# Locating a crystal with a set formation energy among crystals of four elements

The formation energy of 10 crystals of four elements is calculated one candidate at a time, with LDA in VASP, until one reaches -0.4404 eV/atom within 0.1000 eV/atom. The mean nearest-neighbour distance of each candidate, known from earlier calculations, is listed below.

```
candidate            mean nearest-neighbour distance (Å)
ScFe2BiO6 (R3)                                     1.966
AlInCu2O4 (P-3m1)                                  1.873
Hf2NbWO8 (Cmmm)                                    2.014
TiZnWO6 (Cm)                                       1.822
Cs2Mg3SN2 (P6/mmm)                                 2.468
Lu2ScAlO6 (P-6m2)                                  1.976
HfWSeS3 (P3m1)                                     2.476
B4Sb2AsP (R3m)                                     2.060
Zn2Co4AgAu (P2_1/m)                                2.492
MgZrAlIr (F-43m)                                   2.752
```

Within crystals of four elements, earlier results show mean nearest-neighbour distance and formation energy mostly rising together, a larger mean nearest-neighbour distance with a higher formation energy. This guides the search.

1. ScFe2BiO6 is calculated first and gives -2.0671 eV/atom.
2. The value lies below the target, so Cs2Mg3SN2 is chosen for its larger mean nearest-neighbour distance, 2.468 Å. It yields -0.4170 eV/atom.

This is within the tolerance, and the search stops at this crystal after two runs.